Search among crystals of four elements for a given maximum zone-centre phonon frequency without LO shift

Target: a maximum zone-centre phonon frequency without LO shift of 265.3 cm⁻¹ within 30.0 cm⁻¹, among 12 crystals of four elements. Each candidate is calculated in turn with PET-OMAD-S in UPET.

Known mean atomic mass of each candidate:

```
candidate	mean atomic mass (u)
SrZnSbF (P4/nmm)	73.4
Ba2Hf2SiCl5 (Immm)	83.7
TaW2MoP4 (Cm)	96.1
ZrSi4GeN8 (R3m)	27.7
GaCdPd10As2 (Pmmm)	99.7
HfTi2MoSi4 (Pmmm)	60.3
In2CuAsS2 (I-4m2)	72.0
TiAlIrRu (F-43m)	92.0
InB2PN2 (Imm2)	32.6
YGaSbP (Pmm2)	77.8
TiNb4AlC2 (P-6m2)	58.8
HgPb2TeSe2 (Immm)	150.1
```

Among crystals of four elements, those with a higher mean atomic mass have mostly had a lower maximum zone-centre phonon frequency without LO shift in earlier results, which guides the search. HfTi2MoSi4 first. Its maximum zone-centre phonon frequency without LO shift comes out as 388.1 cm⁻¹. The result is too high, which points to a higher mean atomic mass. The next candidate is therefore SrZnSbF, with a mean atomic mass of 73.4 u, and it gives 253.8 cm⁻¹. Close enough to 265.3 cm⁻¹, so this is the crystal sought.